Choosing the pressure for a wanted lattice parameter c of Mg3Zn2CdO6 (P3m1)

The lattice parameter c of Mg3Zn2CdO6 (P3m1) should come to 15.045 Å, within 0.010 Å. Runs with PBEsol in VASP search for the pressure that gives it. Runs are possible only at 0, 2.5, 5 and 7.5 GPa.

A first run at 2.5 GPa yields 14.982 Å. The value so far is too low. Since pressure usually shortens the lattice parameters, the next run uses 0 GPa, which gives 15.051 Å. With this result inside the tolerance, the search is complete. By interpolation between runs, the value 15.045 Å falls at about 0.22 GPa.